The target is an effective hole mass of 0.13 mₑ for Ga3InSe3S (P3m1), with a tolerance of 0.01 mₑ. The biaxial strain in the (0001) plane is varied between runs, each calculated with PBE+D3(BJ) in the unnamed plane-wave code. At settings other than -2.4, -1.2, 0, +1.2 and +2.4 %, no runs could be done.

The calculation at +1.2 % serves as a starting point and gives 0.19 mₑ.

As the value is too high and its dependence on the setting is not yet known, a second calculation is performed at +2.4 %. It yields 0.13 mₑ.

This lies within the tolerance, and the search ends after two runs.